We calculate the electron affinity of 12 films with (110) faces one after another, with PBEsol in CP2K, until one lands within 0.1 eV of 0.6 eV. All structures were relaxed with r2SCAN before these calculations.

The table lists the band gap of every candidate, taken from earlier calculations.

```
candidate       crystal structure    film  band gap (eV)
Ca2AuN(110)                  Cmcm   3.4 Å          0.573
Li2SiO3(110)               Cmc2_1   9.3 Å          4.290
CsKF2(110)                 P4/mmm  11.4 Å          4.618
TaCrO4(110)                I4_1md   4.6 Å          0.872
Zn2CdO3(110)               I4/mmm   4.5 Å          0.343
TlPbI3(110)                  Cmcm   8.7 Å          2.424
HfSi2C3(110)               Cmc2_1   5.0 Å          0.971
CdPb4Te5(110)                I4/m  21.2 Å          0.448
AlAs(110)             zinc blende   8.0 Å          1.092
TiNiGe(110)          half-Heusler  11.9 Å          0.162
Sr2HfSiO6(110)              Fm-3m   5.5 Å          1.565
TiSnS4(110)                  Imma  10.0 Å          0.837
```

The choice follows a trend seen in earlier results for films with (110) faces. Those with a larger band gap mostly have a smaller electron affinity.

For Sr2HfSiO6(110), the first candidate, the calculation gives 3.3 eV. Since the value is too high, we choose CsKF2(110), whose band gap is larger at 4.618 eV. Its result is 0.6 eV. After two runs, CsKF2(110) gives 0.6 eV and meets the target of 0.6 eV.